### Tuning the minimum direct gap of MgZnSn2O6 (R3) through the biaxial strain in the (0001) plane

The minimum direct gap of MgZnSn2O6 (R3) should come to 1.957 eV, within 0.020 eV. Runs with PBEsol in GPAW search for the biaxial strain in the (0001) plane that gives it. The only available settings are 0, +1.2, +2.4 and +3.6 %.

A first run at 0 % yields 2.060 eV. Because the first run already sits at the end of the available range and its result is too high, the search continues on the one remaining side with +2.4 %, which yields 1.828 eV. A straight line through the two latest runs hits the target at about +1.1 %. At +1.2 %, the nearest available setting, the result is 1.954 eV. The target, 1.957 eV, is reached within tolerance, so the search ends here after three runs.